Among 16 crystals of space group Cm, which has a band gap of 1.31 eV, within 0.10 eV? To find out, we calculated the band gap of one candidate at a time with WC in GPAW 26.7.0. We did not relax the structures again. They had already been relaxed with r2SCAN. For all candidates, the mean atomic mass is already known. The values are given in the following table.

| candidate | mean atomic mass (u) |
|---|---|
| Zr2HfGeO8 | 46.80 |
| ZrHfTi2O8 | 41.12 |
| In4SbAs2P | 95.23 |
| Mg5HgTe6 | 90.64 |
| AlGaInAs3 | 72.72 |
| Al3InSb3As | 79.50 |
| PbSb2S3O3 | 66.10 |
| Al4SbP3 | 40.33 |
| Ga3InN4 | 47.50 |
| AlGaInP3 | 50.74 |
| AlGaInN3 | 42.26 |
| AlInO3 | 37.96 |
| TaNb3P4 | 72.95 |
| Al2GaInSbAsP2 | 62.14 |
| Al2GaAs2P | 50.75 |
| Ge2BiSbS5 | 70.70 |

In earlier results for crystals of space group Cm, the mean atomic mass and the band gap mostly move in opposite directions, so that a higher mean atomic mass goes with a smaller band gap. We use this to pick candidates.

For the first candidate, AlInO3, the calculation yields a band gap of 2.04 eV.

The value lies above the target. A crystal with a higher mean atomic mass is therefore next: Al2GaAs2P, whose mean atomic mass is 50.75 u. It gives 1.32 eV.

The target of 1.31 eV is met by Al2GaAs2P, with 1.32 eV. The search needed two runs.